Matching a target Debye temperature within a set of crystals of space group P3m1

Among 8 crystals of space group P3m1, one with a Debye temperature of 432.3 K ± 10.0 K is sought. Each candidate is calculated in turn, using PET-MAD-S 1.6 in UPET 0.3.1.

The mean atomic mass of each candidate is already known:

| candidate | mean atomic mass (u) |
|---|---|
| Mg2CdTe2Se | 82.53 |
| TaSi2C3 | 45.53 |
| Hf2TaSi3C6 | 57.85 |
| Al3Ga3Sb5P | 77.49 |
| Zn4Te2SeS | 78.47 |
| Si5Ge | 35.51 |
| GeSnPb2 | 151.44 |
| AlGa2AsN2 | 44.89 |

The choice relies on earlier results for crystals of space group P3m1: where the mean atomic mass is higher, the Debye temperature is mostly lower.

Al3Ga3Sb5P is calculated first: 286.4 K. The value is too low. TaSi2C3, with a lower mean atomic mass of 45.53 u, comes next and gives 645.6 K. A straight line through the last two results puts the target at a mean atomic mass of about 64.51 u. Nearest among those left: Hf2TaSi3C6 (57.85 u), giving 488.0 K. Outcome: no match. Expected mean atomic mass: 57.85 u to 77.49 u, based on results to date and the rule guiding the search. Untried candidates in this interval: none. Closest: Hf2TaSi3C6, at 488.0 K. Total: three runs.